The transverse speed of sound of crystals of two elements: a search for a given value

Among 13 crystals of two elements, a crystal with a transverse speed of sound of 1.2 km/s, within 0.1 km/s, was sought. Candidates were calculated one after another with rSCAN in GPAW.

The mean nearest-neighbour distance of each candidate was already known from earlier calculations and is listed below.

```
candidate           mean nearest-neighbour distance (Å)
InAs (zinc blende)                                2.643
RbBr (rock salt)                                  3.458
LaZn (CsCl type)                                  3.249
CuBr (zinc blende)                                2.455
CuI (zinc blende)                                 2.620
RbI (rock salt)                                   3.700
GaP (R-3m)                                        2.297
BaO (rock salt)                                   2.781
AlNi (CsCl type)                                  2.480
InN (rock salt)                                   2.324
AlAs (zinc blende)                                2.459
AlN (rock salt)                                   2.019
BaCl2 (fluorite)                                  3.182
```

Earlier results for crystals of two elements showed that those with a larger mean nearest-neighbour distance mostly had a lower transverse speed of sound, and this guided the choice of candidates. First, AlNi was calculated, with a result of 3.6 km/s. Since the result was too high, the next candidate was chosen with a larger mean nearest-neighbour distance. This was BaCl2 (3.182 Å), which gave 1.9 km/s. Based on a linear estimate from the last two results, the target corresponded to a mean nearest-neighbour distance of about 3.471 Å. Next came RbBr, the nearest remaining candidate (3.458 Å), which gave 1.5 km/s. A straight line through the last two results placed the target at a mean nearest-neighbour distance of about 3.665 Å. Of the remaining candidates, RbI came nearest, with 3.700 Å, and gave 1.3 km/s. The search was complete when RbI gave 1.3 km/s, meeting the target of 1.2 km/s after four runs.